The task is to find which of 17 crystals of space group C222 that contain germanium has a density of 9.28 g/cm³, within 0.20 g/cm³. We calculate the density one candidate at a time with PET-OMat-S in UPET. We have the mean atomic mass for all candidates in advance, as listed here.

```
candidate,mean atomic mass (u)
NbMo2Ge6,80.07
Zr2WGe6,89.12
Si8GeSnC10,26.81
Sc3Ge2SbTe4Se4,87.73
Zr3TiSi4Ge4,60.37
Ge2BiSb3S8,69.71
Hf3Si2Ge4,98.02
GaGe2Sb3Se8,86.57
Ti2NbGe6,69.38
TiTaSi3Ge,64.28
TiVSi3Ge,42.62
Ta3Si2Ge4,98.84
Hf2TaSi2Ge4,98.29
ZrTi2VSi6Ge2,45.97
ZrTiSi3Ge,49.33
TiNbSi3Ge,49.61
TaW2Ge6,109.38
```

Among crystals of space group C222 that contain germanium, those with a higher mean atomic mass mostly have a higher density, according to earlier results. We use this to choose the next candidate.

The first candidate is Ge2BiSb3S8, with a density of 4.85 g/cm³. Below target. Next comes TaW2Ge6, with a higher mean atomic mass (109.38 u), and the result is 11.51 g/cm³. Fitting a straight line to the last two points gives a mean atomic mass of roughly 96.10 u. Of the remaining crystals, Hf3Si2Ge4 comes closest at 98.02 u. It yields 9.35 g/cm³. That result matches the target within the tolerance, and this crystal is the one the search looks for.